This memo sets out a search for the biaxial strain in the (0001) plane giving ReMoTe2S2 (P3m1) a density of 8.24 g/cm³ within 0.01 g/cm³, using PBE+D3(BJ) calculations in VASP 6.6.1. For this study, calculations are possible at 0, +0.5, +1 and +1.5 % and at no other setting.

A first calculation at +1 % yields 8.15 g/cm³. The result stands too low, and stretching a crystal usually lowers its density. On that basis +0.5 % is chosen next and gives 8.20 g/cm³. A straight line through the last two runs reaches the target at about +0.10 %. The nearest available setting is 0 %, which gives 8.24 g/cm³. The result is within tolerance of the target of 8.24 g/cm³, and the search closes here.